Screening of crystals that contain gallium for a given minimum direct gap

Which of 16 crystals that contain gallium has a minimum direct gap of 1.735 eV, within 0.100 eV? Candidates are run in turn with r2SCAN+D3(BJ) in VASP. All structures were first relaxed with PBEsol and then used as input.

Candidates and their known mean atomic masses:

<table>
<tr><th>candidate</th><th>structure</th><th>mean atomic mass (u)</th></tr>
<tr><td>Ga2In3As2P3</td><td>Imm2</td><td>73</td></tr>
<tr><td>InGaZnO4</td><td>R3m</td><td>45</td></tr>
<tr><td>GaIn3Cu4O8</td><td>P2/m</td><td>50</td></tr>
<tr><td>Ga4InAs5</td><td>I-4m2</td><td>77</td></tr>
<tr><td>Al3GaSb4</td><td>R3m</td><td>80</td></tr>
<tr><td>Ga3SbAs2</td><td>I-4m2</td><td>80</td></tr>
<tr><td>GaAlN2</td><td>Pmc2_1</td><td>31</td></tr>
<tr><td>GaAlSb2</td><td>R3m</td><td>85</td></tr>
<tr><td>AlGaInSb3</td><td>Imm2</td><td>96</td></tr>
<tr><td>Ga3InN4</td><td>P-43m</td><td>48</td></tr>
<tr><td>AlGa2N3</td><td>P6_3mc</td><td>35</td></tr>
<tr><td>GaInAs2</td><td>P-4m2</td><td>84</td></tr>
<tr><td>Al2GaSbP2</td><td>Cm</td><td>51</td></tr>
<tr><td>Ga3AlN4</td><td>P-43m</td><td>37</td></tr>
<tr><td>AlGa4As5</td><td>I-4</td><td>68</td></tr>
<tr><td>GaAlP2</td><td>Cm</td><td>40</td></tr>
</table>

Earlier results for crystals that contain gallium show that those with a higher mean atomic mass mostly have a smaller minimum direct gap. This guides the choice of candidates.

The search begins with AlGa2N3, for which the result is 2.987 eV. This is too high, so a crystal with a higher mean atomic mass is next: AlGa4As5, with 68 u. It gives 1.290 eV. The value falls short of the target. Next is Al2GaSbP2, which has a lower mean atomic mass (51 u). Result: 1.059 eV. The value for Al2GaSbP2 went the wrong way, which shows that mean atomic mass is not all that counts. The search proceeds. Since the result is below target, Ga3AlN4 is chosen for its lower mean atomic mass of 37 u. It gives 2.811 eV. Linear estimate from the last two points: mean atomic mass about 46 u. The closest remaining candidate is InGaZnO4, at 45 u, which yields 1.719 eV. This is the crystal that was looked for, and the search ends.